The question is which of 12 cadmium vacancies has a defect formation energy of 4.9 eV to within 0.1 eV. The defect formation energy is obtained candidate by candidate from PBEsol calculations in Quantum ESPRESSO. The following table gives the outward shift of the neighbours of every candidate, as found in earlier calculations.

```
candidate    crystal structure                                                                defect  mean outward shift of neighbours (Å)
MnCdS2                     R3m                                          Cd vacancy, cell of 27 atoms                                −0.115
Cd4Se3S                  P-43m                                          Cd vacancy, cell of 31 atoms                                −0.212
ScAlCdO4                   R3m                                          Cd vacancy, cell of 27 atoms                                 0.049
Cd6TeS5                   P3m1                            Cd vacancy (site 3 of 6), cell of 35 atoms                                −0.068
CdTe                  wurtzite                                          Cd vacancy, cell of 35 atoms                                −0.288
Cd5HgTeSe5                P3m1                            Cd vacancy (site 1 of 5), cell of 35 atoms                                −0.418
CdO                   wurtzite  Cd vacancy, −1% biaxial strain in the (0001) plane, cell of 35 atoms                                 0.327
Ga2CdO4                 spinel                                          Cd vacancy, cell of 27 atoms                                 0.038
CaHfCd6                 P4/mmm                            Cd vacancy (site 1 of 2), cell of 31 atoms                                 0.006
Cd2TeSe                    R3m                  Cd vacancy (next to 3 Se and 1 Te), cell of 27 atoms                                −0.150
Cd3HgTe2Se2               P3m1                            Cd vacancy (site 3 of 3), cell of 31 atoms                                −0.184
Cd5Te4Se                   R3m                            Cd vacancy (site 3 of 5), cell of 29 atoms                                −0.084
```

For cadmium vacancies, earlier results indicate that the outward shift of the neighbours and the defect formation energy mostly rise together, with a larger outward shift of the neighbours going with a higher defect formation energy. We let this guide the search. We start with the Cd vacancy in Cd5HgTeSe5 and obtain a defect formation energy of 2.1 eV. That is too low, so the next candidate should have a larger outward shift of the neighbours: the Cd vacancy in CaHfCd6, with 0.006 Å, which gives 1.3 eV. This goes against the rule of thumb, since the Cd vacancy in CaHfCd6 lands further from the target. Other things than the outward shift of the neighbours matter too, and the search carries on. Since the result is below the target, we turn to a crystal with a larger outward shift of the neighbours, namely the Cd vacancy in ScAlCdO4 (0.049 Å). It gives 4.7 eV. As this falls short, the next choice is the Cd vacancy in CdO, whose outward shift of the neighbours of 0.327 Å is larger, and its result is 4.9 eV. This crystal satisfies the target of 4.9 eV, which ends the search.